## Tuning the mean nearest-neighbour distance of Ga7Sb3As4 (R3) through the share of As replaced by P

To find where the mean nearest-neighbour distance of Ga7Sb3As4 (R3) equals 2.512 Å within 0.007 Å, we vary the share of As replaced by P and calculate each setting with PBE in the unnamed code. We compute this quantity only at 0, 25, 50, 75 and 100 %.

The first run, at 50 %, gives 2.476 Å. A second run at 0 % gives 2.536 Å. It is needed because the first value is too low and one run does not show which way to move. A straight line through the last two runs reaches the target at about 20 %. The nearest available setting, 25 %, gives 2.499 Å. The results for 0 % and 25 % enclose the target of 2.512 Å, but the available settings do not allow a closer approach. The nearest result comes from 25 % and equals 2.499 Å. Linear interpolation gives an estimate of about 16 % for the target.